Which of these 13 crystals of four elements has a formation energy of −1.34 eV/atom, within 0.07 eV/atom? We calculate the formation energy one candidate at a time with PBEsol in Quantum ESPRESSO 7.5.

For each candidate, the mean nearest-neighbour distance is known from calculations done before. The values are:

<table>
<tr><th>candidate</th><th>mean nearest-neighbour distance (Å)</th></tr>
<tr><td>Ti4FeCuIr2 (R-3m)</td><td>2.60</td></tr>
<tr><td>Cr2CuAgO4 (C2/m)</td><td>1.94</td></tr>
<tr><td>Cd3TeSeS (P3m1)</td><td>2.61</td></tr>
<tr><td>TaIr6SiGe (P-6)</td><td>2.57</td></tr>
<tr><td>LiSn2BiO6 (R3)</td><td>2.10</td></tr>
<tr><td>Al2In2BAs5 (Cm)</td><td>2.35</td></tr>
<tr><td>Na2LiCuS2 (P-6m2)</td><td>2.51</td></tr>
<tr><td>KY2AgO4 (C2/m)</td><td>2.35</td></tr>
<tr><td>ZrNbVN3 (Imm2)</td><td>2.13</td></tr>
<tr><td>NbVCN (P-6m2)</td><td>2.03</td></tr>
<tr><td>Co2NiRuSi8 (R3m)</td><td>2.30</td></tr>
<tr><td>LiZn5O3F5 (R3m)</td><td>1.98</td></tr>
<tr><td>Hf2TiNbSi4 (Pmmm)</td><td>2.62</td></tr>
</table>

We lean on earlier results for crystals of four elements, in which a larger mean nearest-neighbour distance mostly goes together with a higher formation energy. Our first calculation, for Ti4FeCuIr2, gives −0.59 eV/atom. The value is too high, so we went for Al2In2BAs5, which has a smaller mean nearest-neighbour distance of 2.35 Å. It gives −0.14 eV/atom. The rule of thumb did not hold for Al2In2BAs5, whose result is further from the target. Other factors besides the mean nearest-neighbour distance play a part, so we keep going. To bring the value down to the target, we chose a crystal with a smaller mean nearest-neighbour distance, namely Cr2CuAgO4 at 1.94 Å. The result is −1.38 eV/atom. This is the one we were looking for, found after three runs.